# The ionisation energy of sheets that contain tungsten and a search for a target value

Here the question is which of 11 sheets that contain tungsten has an ionisation energy of 5.856 eV, within 0.020 eV. To answer it, I calculate the ionisation energy with r2SCAN in GPAW, one crystal at a time.

From earlier calculations I already know the mean nearest-neighbour distance of each candidate:

```
candidate	mean nearest-neighbour distance (Å)
W2SeS3	2.427
WMoSeS3	2.423
WSe2	2.534
WMoTe2S2	2.515
WMoTe4	2.722
Cu2WS4	2.256
Nb2WMoSe8	2.549
WSeS	2.454
WO2	2.035
WMoSe2S2	2.444
W3Se4S2	2.463
```

Earlier results on sheets that contain tungsten link a larger mean nearest-neighbour distance to a lower ionisation energy in most cases, and I rely on that when picking candidates.

My first calculation is for WMoTe2S2, and it gives 5.259 eV. The value falls short of the target, so I move to Cu2WS4, whose mean nearest-neighbour distance of 2.256 Å is smaller. The calculation gives 5.866 eV. That matches the target of 5.856 eV, and I stop after two runs.